Which of the crystals that contain lithium has the wanted Debye temperature

The task is to find, among 13 crystals that contain lithium, a crystal with a Debye temperature of 466.5 K, give or take 20.0 K. We compute the candidates one by one with PBEsol in VASP.

We already have the mean nearest-neighbour distance of every candidate from earlier calculations. The table shows them.

```
candidate,mean nearest-neighbour distance (Å)
Li7VO6 (R3),1.89
LiCdP (half-Heusler),2.62
LiI (zinc blende),2.74
LiI (rock salt),2.95
BaLiAs (P6_3/mmc),2.91
LiAlC2O6 (R-3),1.44
LiInSe2 (R-3m),2.76
Na2LiRh3O6 (C2/m),2.11
Li4BrCl3 (C2/m),2.53
LiMgSb (P6_3mc),2.85
Li2NbVO6 (R-3),1.91
KLiTa2O6 (R3),2.02
NaLi3Cl4 (Pm-3m),2.62
```

In crystals that contain lithium, a lower Debye temperature mostly goes with a larger mean nearest-neighbour distance, according to earlier results. This guides the search. We start with LiInSe2, which gives 279.5 K. This is too low, so we pick a crystal with a smaller mean nearest-neighbour distance: Na2LiRh3O6, at 2.11 Å. It gives 496.7 K. Above target. Li4BrCl3 has a larger mean nearest-neighbour distance, 2.53 Å, and gives 372.9 K. The search ends without a match. The results so far and the search rule point to a mean nearest-neighbour distance between 2.11 Å and 2.53 Å. No untried candidate lies in that range. The closest result was for Na2LiRh3O6, at 496.7 K.